We look for a crystal among 9 crystals that contain palladium whose transverse speed of sound is 1.763 km/s, to within 0.020 km/s. Each candidate is calculated in turn with PET-OMat-S, using UPET. To guide the choice, the table below gives the known mean atomic mass of every candidate.

```
candidate           mean atomic mass (u)
Ni3Pd3Sn2 (Pmm2)                    91.6
MgPd3 (Cu3Au type)                  85.9
Fe2Ni3Pd3 (Pm)                      75.9
PdIrGe2 (P2_1)                     111.0
MnFe3Pd2Pt2 (P4mm)                 103.2
DyFePd4 (P-6m2)                    107.3
Ni3Pd2PtSiGe2 (Pm)                  84.1
MnFeCoPd (P4mm)                     69.0
Fe6PdPt (P4/mmm)                    79.6
```

The choice of candidates is guided by earlier results for crystals that contain palladium, in which a higher mean atomic mass mostly came with a lower transverse speed of sound.

The search begins with MnFe3Pd2Pt2. Its calculated transverse speed of sound is 2.423 km/s. The result lies above the target. We therefore move to a higher mean atomic mass and calculate PdIrGe2 (111.0 u), which yields 1.761 km/s. Since this is within the tolerance of the target, no further crystals need to be examined.